## Finding a crystal with a wanted change in volume per atom among point defects in crystals that contain tungsten

Goal of this workflow: among 11 point defects in crystals that contain tungsten, find one whose change in volume per atom is within 0.200 % of 3.841 %. The candidates are calculated one at a time in VASP at the r2SCAN+D3(BJ) level. The table below lists the distance to the site's neighbours of each candidate, taken from earlier calculations.

| candidate | crystal structure | defect | mean distance to neighbours (Å) |
|---|---|---|---|
| WSe2 | P6_3/mmc | Mg-doped, cell of 24 atoms | 2.6052 |
| W4Se3S5 | Cm | 12.5% Sb | 2.6140 |
| NbW2MoS8 | Cm | 12.5% P | 2.4045 |
| W4SeS7 | P3m1 | As-doped, cell of 36 atoms | 2.5316 |
| W5Te4Se2S4 | Cm | 20% Sb | 2.7675 |
| ReWMo2S8 | Pmm2 | In-doped, cell of 24 atoms | 2.5289 |
| W4Se5S3 | P3m1 | Cl-doped, cell of 36 atoms | 2.5036 |
| TaWTeS3 | P3m1 | V-doped, cell of 24 atoms | 2.3940 |
| WMoSe2S2 | R3m | Cl-doped, cell of 24 atoms | 2.5181 |
| W4Te2SeS5 | Cm | 12.5% Ta | 2.4745 |
| W4TeSe4S3 | P3m1 | As-doped, cell of 36 atoms | 2.5228 |

Earlier results for point defects in crystals that contain tungsten show that those with a larger distance to the site's neighbours mostly have a larger change in volume per atom. This guides which candidate to try next.

We start with W5Te4Se2S4 with 20% Sb, which gives 7.170 %.

Too high, so we pick a candidate with a smaller distance to the site's neighbours. W4Se3S5 with 12.5% Sb has 2.6140 Å and gives 3.910 %.

That matches 3.841 % within the tolerance, so this crystal is the one, found after two runs.